The question here is which biaxial strain in the (0001) plane gives CoCu (P3m1) a volume per atom of 11.66 Å³, within 0.02 Å³. It is answered by a series of PBE calculations in VASP 6.6.1. Calculations are available only at the settings -1.5, -0.75, 0, +0.75 and +1.5 %.

A first calculation at +0.75 % gives a value of 11.54 Å³.

The value so far is too low. Since stretching a crystal usually gives it more volume, the next run used +1.5 %, which gave 11.66 Å³. Since this value is within the tolerance of the target value, no further runs are needed.